For LuCu5 (F-43m), the biaxial strain in the (001) plane is to be found at which the strain normal to the plane equals −1.8 % within 0.2 %. To this end, a series of calculations is performed in VASP 6.6.1 with PBEsol. Runs were possible at -2, -1, +1 and +2 % only, and the discussion below is confined to these settings.

At −1 %, the initial calculation yields a value of 1.2 %. At +1 %, the calculation gives −1.2 %. This setting was selected because the preceding value was too high and because a crystal that is stretched in a plane usually gets thinner across it. The value moved towards the target but did not reach it. A calculation further along, at +2 %, gives −2.3 %. No available setting reproduces the target of −1.8 % within the tolerance. The target lies between the results for the neighbouring settings +1 % and +2 %, yet neither is sufficiently close. The nearer of the two is +2 %, with −2.3 %, and a linear interpolation between the two results reaches the target at approximately +1.5 %.